The task is to identify which of 9 crystals of space group Fm-3m has a band gap of 1.1 eV, within 0.1 eV. The band gap is calculated for one candidate at a time with PBE+rVV10L in VASP. All crystal structures had been relaxed with r2SCAN before the present calculations were made.

For all candidates, the mean atomic mass is available in advance, as given in the following table.

| candidate | mean atomic mass (u) |
|---|---|
| Sr2HfSnO6 | 56.8 |
| Ca2ZrHfO6 | 44.6 |
| K2NaAsCl6 | 38.9 |
| Sr2ZrHfO6 | 54.1 |
| Sr2HfPbO6 | 65.7 |
| K2SnBr6 | 75.1 |
| Sr2HfGeO6 | 52.2 |
| Ag2SnBr6 | 90.4 |
| Ba2ZrHfO6 | 64.0 |

Among crystals of space group Fm-3m, a higher mean atomic mass has in earlier results mostly gone with a smaller band gap. The choice of candidates is guided accordingly. The search begins with Sr2HfGeO6. Its band gap is calculated as 4.6 eV. With the result too high, a candidate with a higher mean atomic mass is selected, namely K2SnBr6 at 75.1 u. It yields 1.2 eV. This is the crystal in question, and no further candidates are examined.